## MoTeSe (single layer): the biaxial strain in its plane that gives a wanted band gap

Question: which biaxial strain in its plane gives MoTeSe (single layer) a band gap of 1.18 eV, to within 0.03 eV? Runs with GPAW at the PBE level settle it. No setting other than 0, +1.2, +2.4 and +4.8 % can be run.

A first calculation at 0 % yields 1.27 eV. With the first run at an extreme setting and its value too high, the search can only continue to one side. +1.2 % gives 1.17 eV. That is within tolerance, so no further run is needed. The search took two runs. By interpolation, the value 1.18 eV itself lies at about +1.08 %.